Finding a match for a given work function in films that contain bismuth

This memo tracks a search over 9 films that contain bismuth. Target work function: 4.3 eV, within 0.1 eV. Runs use PBEsol in VASP 6.6.1, one crystal at a time. From earlier calculations, the mean nearest-neighbour distance of every candidate is known. It is listed below.

```
candidate        crystal structure                     film  mean nearest-neighbour distance (Å)
Mg4GaBi(11-20)                R-3m                    7.0 Å                                2.739
Ba2BiSb2(001)                 Immm                   10.0 Å                                3.294
GaBi(110)              zinc blende                    6.7 Å                                2.737
SnBi(100)                    I-4m2                   12.4 Å                                3.104
AuPdSn6Bi2(001)                 P2                   11.7 Å                                2.795
In2BiSb(010)                P2_1/m                    9.7 Å                                3.022
Y2Al3BiAs(001)                   –  14 Å, Bi at the surface                                2.797
La2Bi(100)                  I4/mmm                    4.6 Å                                3.258
NiPdBi2(11-20)               P-3m1                    6.3 Å                                2.659
```

The choice follows a trend seen in earlier results. For films that contain bismuth, those with a larger mean nearest-neighbour distance mostly have a smaller work function. The first run is on Mg4GaBi(11-20). It gives 3.9 eV. Below target. Next candidate: NiPdBi2(11-20), whose mean nearest-neighbour distance is smaller at 2.659 Å. Result: 4.5 eV. The last two results, on a straight line, point to a mean nearest-neighbour distance of about 2.686 Å. GaBi(110) (2.737 Å) is nearest and gives 4.3 eV. This is the crystal in question, and the search is done.